The question is at which biaxial strain in the (100) plane the in-plane stress of Mo2S3 (P2_1/m) reaches 3.3 GPa, within 0.4 GPa. I answered it with PET-OMat-S calculations in UPET. The set of possible settings is fixed: -2.4, -1.2, +1.2 and +2.4 %.

At -1.2 %, the first calculation gives -2.2 GPa. So far the value is too low. The next setting follows from the fact that more stretching needs more tensile stress, which points to +1.2 %. Its result is 1.9 GPa. Drawing a straight line through the last two results gives roughly +2.0 %. The next run is at +2.4 %, the nearest available setting, and gives 3.5 GPa. That is within the tolerance, so the search stops here.

The runs from the description above, listed in the order they were done:

```json
[
  {"strain (%)": -1.2, "in-plane stress (GPa)": -2.2},
  {"strain (%)": 1.2, "in-plane stress (GPa)": 1.9},
  {"strain (%)": 2.4, "in-plane stress (GPa)": 3.5}
]
```